This part asks at which strain along [010] under uniaxial stress the uniaxial stress of AlGaO3 (C2/m) comes to -10.00 GPa, with a tolerance of 0.90 GPa. To answer this, calculations were run with PBE in VASP 6.6.1. Calculations can only be carried out at the following settings: -3, -1.5, +1.5 and +3 %.

A first run is made at +3 %, and it gives 7.73 GPa. The current result is too high. From physics it is known that more stretching needs more tensile stress. Following this, the next run used -1.5 % and gave -4.46 GPa. A linear estimate from the last two runs gives about -3.5 %. The next run is therefore made at -3 %, the nearest available setting, and gives -9.38 GPa. This meets the target of -10.00 GPa within the tolerance, and the search ends.